# Biaxial strain in the (001) plane as a handle on the in-plane stress of Pt2SiGe (Pmc2_1)

We look for the biaxial strain in the (001) plane at which Pt2SiGe (Pmc2_1) has an in-plane stress of 4.21 GPa, within 0.50 GPa, using PBEsol in VASP 6.6.1. The set of possible settings is limited to -2, -1, +1 and +2 %.

Our first run is at -1 %. It yields -2.64 GPa.

The current result is too low. We know that more stretching needs more tensile stress, so we move to +2 %, and the value there is 4.48 GPa. The result lies within the tolerance, and the search is done after two runs.